Using PBE in Quantum ESPRESSO 7.5, I vary the pressure until the mean nearest-neighbour distance of GaBPN (P3m1) is 1.780 Å to within 0.003 Å. My runs have to be done at one of 0, 5, 10 and 15 GPa.

The first run, at 0 GPa, gives 1.785 Å. The current value is too high, and pressure usually brings the atoms closer together. That points me to 10 GPa, which came out at 1.758 Å. Target bracketed by 0 GPa and 10 GPa. Next run at 5 GPa, in between: 1.771 Å. No setting hits the target. 0 GPa and 5 GPa are neighbours, and 1.780 Å lies between their results, but neither is within tolerance. The closest is 0 GPa with 1.785 Å. A straight line between the two reaches 1.780 Å at about 1.8 GPa.